**Finding the strain along a shortest lattice vector under uniaxial stress that gives Pt2SnTe3SeS2 (single layer) the wanted mean nearest-neighbour distance**

This memo describes a search for the strain along a shortest lattice vector under uniaxial stress at which Pt2SnTe3SeS2 (single layer) has a mean nearest-neighbour distance of 2.540 Å, within 0.001 Å. Each run is a calculation with PET-MAD-S 1.6 in UPET. Only the settings -2.4, -1.2, 0, +1.2 and +2.4 % can be used for the calculations.

A first run at +2.4 % gives 2.543 Å. With the result too high, the choice of the next setting follows from the fact that stretching a crystal usually moves its atoms apart. Running +1.2 % gives 2.540 Å. This meets the tolerance, and no further runs are needed.